The question is which of 12 crystals that contain magnesium has a band gap of 5.6 eV, to within 0.2 eV. Candidates are calculated one after the other with G0W0@PBEsol in VASP. All calculations start from structures that had been relaxed with LDA.

The mean atomic mass is already known for every candidate. The table below lists it.

```
candidate  structure  mean atomic mass (u)
MgZnSeS         P3m1                    50
MgZnSe2          R3m                    62
MgTiO3           R-3                    24
MgSnO3           R-3                    38
Mg2ZnO3        P-3m1                    27
MgHgS2           R3m                    72
MgHf2ZnO6         R3                    54
Mg2CdO3        P-3m1                    35
MgZnSi2O6         R3                    24
Mg2ZnCdO4       P3m1                    36
MgZnSn2O6         R3                    42
MgZnGe2O6         R3                    33
```

Earlier results for crystals that contain magnesium show that the mean atomic mass and the band gap mostly move in opposite directions. This trend guides the choice of candidates.

The search starts with MgZnSe2, which gives 3.0 eV.

Since the result is too low, a candidate with a lower mean atomic mass is chosen. MgSnO3 has a mean atomic mass of 38 u and gives 4.9 eV.

Fitting a straight line through the last two results points to a mean atomic mass of about 29 u. Mg2ZnO3 is the closest candidate left, at 27 u, and gives 5.6 eV.

This is the crystal that was looked for. No further candidate needs to be examined.